The maximum gap near the Fermi level of YSc2InN4 (P2/m) depends on the share of N replaced by O. The setting at which it reaches 0.95 eV, within 0.02 eV, is located here by calculations with PBEsol in SIESTA. Structural relaxation preceded these calculations and was carried out with r2SCAN. Only the settings 0, 6.25, 12.5 and 25 % are accessible to calculation.

The first run, at 6.25 %, gives 0.85 eV. This is too low. Since a single run does not show in which direction to proceed, a second run is made at 0 %. It gives 0.69 eV.

A straight line through the last two runs reaches the target at about 10.2 %. The nearest available setting is 12.5 %, which gives 0.88 eV. Since the last result approached the target without reaching it, the setting is moved further on, to 25 %, yielding 1.00 eV. Although the target of 0.95 eV is enclosed by the results for 12.5 % and 25 %, two neighbouring settings, both miss the tolerance. The best available setting is therefore 25 %, with 1.00 eV. By linear interpolation, the target would be reached at about 19.8 %.